The question here is which of 11 crystals of three elements has a minimum direct gap of 1.4 eV, within 0.1 eV. The minimum direct gap is calculated one candidate at a time with vdW-DF-cx in VASP 6.6.1. The crystal structures used here had been relaxed beforehand with a different method, r2SCAN. For every candidate, the mean atomic mass is already available, as shown below.

| candidate | mean atomic mass (u) |
|---|---|
| TaSbO5 (I4mm) | 54.67 |
| LiNbO3 (R3c) | 29.57 |
| AgC2N3 (Cmcm) | 28.99 |
| NiPbO2 (Cmcm) | 74.47 |
| Na2GeO3 (Cmc2_1) | 27.77 |
| Al4GaAs5 (Cm) | 55.23 |
| CdZnS2 (I-42d) | 60.48 |
| TaNbO5 (P2_1/m) | 50.55 |
| ZnBeS2 (I-42d) | 34.63 |
| BaZrS3 (Pnma) | 64.95 |
| TaNbO5 (I4mm) | 50.55 |

For crystals of three elements, previous calculations suggest that a higher mean atomic mass usually goes together with a smaller value of the minimum direct gap. The search made use of this trend.

The first candidate is TaSbO5, and its minimum direct gap comes out as 2.0 eV. This is too high, so the next candidate has a higher mean atomic mass: BaZrS3, with 64.95 u. It gives 0.7 eV. A straight line through the two latest results points to a mean atomic mass near 59.41 u. The remaining candidate closest to this is CdZnS2 (60.48 u). The calculation yields 1.4 eV. Since this lies within the tolerance, this crystal is the one being searched for.